## Sc3Al2InN6 (P3m1): volume per atom against pressure

We seek the pressure at which Sc3Al2InN6 (P3m1) has a volume per atom of 10.211 Å³, to within 0.020 Å³. The volume per atom is calculated with PBEsol using the unnamed plane-wave code. Consider only 0, 2, 4, 6 and 8 GPa, since runs at any other setting are not possible here.

We begin at 0 GPa and obtain 10.449 Å³. The value so far is too high. Since pressure lowers the volume per atom, the next setting is 2 GPa. It gives 10.355 Å³. The line through the two most recent results meets the target at roughly 5.1 GPa. Rounded to an available setting, this is 6 GPa, giving 10.180 Å³. Between 2 GPa and 6 GPa the value passes the target, so the next setting is 4 GPa. The result is 10.266 Å³. The search ends without a setting that meets the target 10.211 Å³. The results for the neighbouring settings 4 GPa and 6 GPa bracket it, yet both lie outside the tolerance. Setting 6 GPa comes closest, with 10.180 Å³. By linear interpolation, the target would be reached at about 5.3 GPa.